Using revPBE in GPAW, the density of states near the Fermi level was computed candidate by candidate to find, among 10 crystals that contain vanadium, one at 1.070 states/eV per atom within 0.020 states/eV per atom. The calculations were carried out on structures relaxed with PBEsol. The mean atomic mass, already known for every candidate, is listed in the following table.

```
candidate	structure	mean atomic mass (u)
VPt3	Cu3Au type	159
ZrVWC3	P3m1	60
ScVAs2	R-3m	61
VO2	P4_2/mnm	28
ZrVCN	P3m1	42
VMnBi2Br2	Pm	114
Nb2VRe	P2/m	106
Sr2VSbO6	P4/mmm	44
ScV3As5	P-62m	64
VFeB	P-62m	39
```

Among crystals that contain vanadium, a higher mean atomic mass had mostly gone with a higher density of states near the Fermi level in earlier results, and this was used to select the next candidate.

First, 0.469 states/eV per atom was obtained for ZrVWC3. This result was too low, so a crystal with a higher mean atomic mass was taken next: VPt3, with 159 u, gave 1.069 states/eV per atom. The search among crystals ended here, as this candidate matched the target within the tolerance.